Which strain along [010] under uniaxial stress brings the volume per atom of BN (Fmm2) to its target value

Our aim was to locate the strain along [010] under uniaxial stress at which BN (Fmm2) has a volume per atom of 8.744 Å³, allowing a deviation of 0.010 Å³, and we did this through a series of LDA calculations in CP2K. The calculations could only be carried out at -3, -2, -1 and 0 %, so the answer has to be read from these settings.

Our starting point was -3 %, where the calculation gave 8.572 Å³.
Since stretching a crystal usually gives it more volume, and the value found so far was too low, the search shifted to -2 %, where the result was 8.661 Å³.
The last two runs, joined by a straight line, point to about -1.1 %. At -1 %, the nearest setting we could use, the calculation gave 8.749 Å³.
This lies within the tolerance, so the search ended here after three runs.

The runs discussed in this report are summarised below, arranged in the order in which they were performed.

<table>
<tr><th>strain (%)</th><th>volume per atom (Å³)</th></tr>
<tr><td>-3</td><td>8.572</td></tr>
<tr><td>-2</td><td>8.661</td></tr>
<tr><td>-1</td><td>8.749</td></tr>
</table>